For LaAl2Ge2 (P-3m1) I look for the strain along [0001] under uniaxial stress that brings the transverse strain to −0.35 % within 0.07 %. The runs are PBEsol calculations done in VASP 6.6.1. The available settings are limited to -2, -1, +1 and +2 %. No other settings can be run.

A first calculation at −1 % yields 0.36 %. I next try +2 %, because the current value is too high and a crystal that is stretched in one direction usually shrinks across it. The run gives −0.75 %. From the last two runs, a straight line points to about +0.9 %. At +1 %, the nearest available setting, the result is −0.37 %. The result falls inside the tolerance, and I stop the search at this point.